## Finding the biaxial strain in its plane that gives Bi2BrClO2 (single layer) the wanted film height

Task: find the biaxial strain in its plane at which the film height of Bi2BrClO2 (single layer) reaches 5.47 Å, within 0.01 Å. We answer this with SevenNet-l3i5+D3(BJ) calculations in SevenNet. Only the settings -2, -1, 0, +1 and +2 % can be used for the runs.

First we calculate at 0 %. This gives 5.53 Å. This is too high. One run does not show which way to go. So we make a second run at +1 %. It gives 5.47 Å. This lies within the tolerance. The search took two runs.